### Finding the pressure that gives ReMoO5 (Cc) a target mean nearest-neighbour distance

At which pressure does the mean nearest-neighbour distance of ReMoO5 (Cc) come to 1.889 Å, within 0.001 Å? Calculations with PBE in SIESTA 5.4.2 answer the question. The data set contains runs at 0, 2, 4 and 8 GPa only.

The search begins at 0 GPa, which gives 1.897 Å.

So far the result is too high. Because pressure usually brings the atoms closer together, the next run uses 4 GPa and obtains 1.889 Å. The target, 1.889 Å, is reached within the tolerance, and the search stops.